You wanted to know what pressure brings the density of ReMoTe4 (P-6m2) to 9.67 g/cm³, give or take 0.07 g/cm³. I ran rev-vdW-DF2 calculations in VASP to find out. The calculations can only be run at 0, 2, 4, 6 and 8 GPa.

At 0 GPa, the starting point, the result was 8.59 g/cm³. Because pressure raises the density, a value that is too low tells you which side of the range to search. I therefore went to 4 GPa and got 9.41 g/cm³. A straight line through the last two runs reaches the target at about 5.3 GPa. The nearest available setting is 6 GPa, which gave 9.71 g/cm³. That falls within the tolerance, so no further runs were needed.